**Finding a crystal with a set maximum gap near the Fermi level among point defects in crystals that contain iodine**

Candidates: 10 point defects in crystals that contain iodine. Target maximum gap near the Fermi level: 2.886 eV, within 0.090 eV. Method: PBEsol in the unnamed code, one candidate at a time. The distance to the site's neighbours of every candidate is known from earlier calculations. It is listed below.

| candidate | crystal structure | defect | mean distance to neighbours (Å) |
|---|---|---|---|
| ZrPI | – | 6.25% Te, sheet | 2.939 |
| CsIO3 | R3m | N-doped, cell of 45 atoms | 1.911 |
| Cd2As3I | C2/c | S-doped, cell of 36 atoms | 2.542 |
| MgI2 | – | Cu-doped, sheet, cell of 36 atoms | 2.790 |
| Cs3Rb3IBr2Cl3 | Cmm2 | Se-doped, cell of 36 atoms | 3.844 |
| BaSrIClF2 | Pm | 25% Te | 3.435 |
| Ag2IBrO8 | I-4 | 25% Cd | 2.503 |
| NaLiAu2I2Br4 | P1 | 16.7% Se | 2.621 |
| Ag4I3Br | P3m1 | S-doped, cell of 32 atoms | 2.396 |
| Mg2AsI | P3m1 | 25% Te, −0.75% biaxial strain in the (0001) plane | 2.767 |

Earlier results cover point defects in crystals that contain iodine. In these, the maximum gap near the Fermi level is mostly larger where the distance to the site's neighbours is larger. The search uses this as a guide.

The opening candidate, Ag2IBrO8 with 25% Cd, yields 0.431 eV. That is too low. The next candidate has a larger distance to the site's neighbours: Se-doped Cs3Rb3IBr2Cl3, at 3.844 Å. It gives 3.154 eV. The result is too high. Next is BaSrIClF2 with 25% Te, with a smaller distance to the site's neighbours (3.435 Å). It gives 2.851 eV. The result matches 2.886 eV. This crystal is the answer.